## Choosing the strain along [001] under uniaxial stress at which CsPbF3 (cubic perovskite) attains a required transverse strain

For CsPbF3 (cubic perovskite), which strain along [001] under uniaxial stress gives a transverse strain of -0.11 %, within 0.02 %? We answer this with calculations in UPET, using PET-MAD-S 1.6. Calculations can be run only at the following settings: -1.5, -0.75, +0.75 and +1.5 %.

At +1.5 %, the starting point, the result is -0.23 %. So far the result is too low. Given that a crystal that is stretched in one direction usually shrinks across it, the setting on the side indicated is +0.75 %, and it yields -0.12 %. That is close enough to the target to count, and the search ends here.